A mean nearest-neighbour distance of 2.89 Å, within 0.02 Å, is the target. The 12 candidates are crystals of four elements, and each is calculated individually with PBE+D3(BJ) in VASP 6.6.1.

For all candidates, the mean atomic mass is known in advance. It is listed in the following table.

| candidate | structure | mean atomic mass (u) |
|---|---|---|
| ZrMoTe2Se2 | P3m1 | 100.1 |
| K4SrSe2F2 | P4/mmm | 48.9 |
| Pt4Te3Se4S | Pm | 125.9 |
| TaNbS2O2 | Cm | 61.7 |
| NbMoTe2Se2 | P-6m2 | 100.3 |
| Ga2InSe2S | Cm | 74.0 |
| ZrW3Se2S6 | Imm2 | 82.8 |
| GaSbI3Cl3 | P3 | 84.8 |
| Ti4Te3SeS4 | Pm | 65.1 |
| ZrTiN2Cl2 | Pmm2 | 39.7 |
| Cd2HgI3Br3 | I-4m2 | 116.2 |
| HfReSe2S2 | P-6m2 | 97.8 |

Earlier results for crystals of four elements show that those with a higher mean atomic mass mostly have a larger mean nearest-neighbour distance. This guides the choice of candidates.

1. The search starts with Ti4Te3SeS4, which gives 2.50 Å.
2. Being below the target, this calls for a candidate with a higher mean atomic mass. Cd2HgI3Br3, at 116.2 u, gives 2.90 Å.

This value is within the tolerance. The search thus ends after two runs with this crystal.